This search targets a volume per atom of 12.864 Å³ (within 0.060 Å³) for Al5Co2 (P6_3/mmc), varying the biaxial strain in the (0001) plane. All runs use PBEsol in Quantum ESPRESSO. Runs can be performed at -3, -1.5, 0, +1.5 and +3 %, but not at any intermediate setting.

We start at 0 %, which gives 13.457 Å³. The value we have is too high, and stretching a crystal usually gives it more volume. This places the next run at -3 %, which returns 12.870 Å³. That result meets the target of 12.864 Å³ within the tolerance, and we stop after two runs.